# Tuning the band gap of ScCuS2 (P3m1) by pressure

The question is at which pressure the band gap of ScCuS2 (P3m1) reaches 0.860 eV, within 0.004 eV. I answer it with PBE calculations in VASP 6.6.1. My runs are limited to 0, 1.5, 3 and 6 GPa.

The first run, at 0 GPa, gives 0.884 eV. The first run was at the end of the setting range, and its value was too high. With only one direction left, I moved to 1.5 GPa, which gave 0.861 eV. This is close enough to the target of 0.860 eV, and the search ends after two runs.